## The share of Ge replaced by Sn at which Si7Ge (Cmm2) reaches a target lattice parameter b

The aim here is to find the share of Ge replaced by Sn that gives Si7Ge (Cmm2) a lattice parameter b of 9.5253 Å within 0.0050 Å. All calculations were done with PBE in VASP 6.6.1. Only 0, 33.3, 66.7 and 100 % can be used as settings.

At 66.7 %, the first calculation yields 9.5605 Å. This is above the target, and a single run does not show which way to go, so I made a second run at 33.3 %. It gives 9.5274 Å. This falls within the tolerance, which ends the search after two runs.